This memo records a search for the pressure at which Si3GeSn2C4 (R3m) reaches a change in volume per atom of -6.02 %, give or take 0.20 %. All runs use rev-vdW-DF2 in VASP 6.6.1. My runs are limited to 1.5, 3, 4.5 and 6 GPa.

My first setting was 4.5 GPa, which gives -4.54 %. That is too high, and one run does not tell me which direction to go, so I tried 6 GPa next. It gives -5.90 %. This value is acceptable, and I stopped the search.